Choice of biaxial strain in the (010) plane for a target in-plane stress of WGeO4 (Pnna)

Target: an in-plane stress of -1.299 GPa for WGeO4 (Pnna), within 0.200 GPa. The biaxial strain in the (010) plane is varied, and each run is calculated with PBE in VASP. Runs can be made at -1, -0.5, +0.5 and +1 % and at no other settings.

A first run at +0.5 % gives 0.750 GPa. The result so far is too high. The search continues on the side indicated by the fact that more stretching needs more tensile stress, with -0.5 % giving -0.811 GPa. A straight line through the last two runs reaches the target at about -0.81 %. The nearest available setting, -1 %, gives -1.652 GPa. With the target of -1.299 GPa falling between the results for the neighbouring settings -1 % and -0.5 %, and neither within tolerance, the search ends without a match. The best available setting is -1 %, giving -1.652 GPa. The target would be reached at about -0.79 % on a straight line between the two.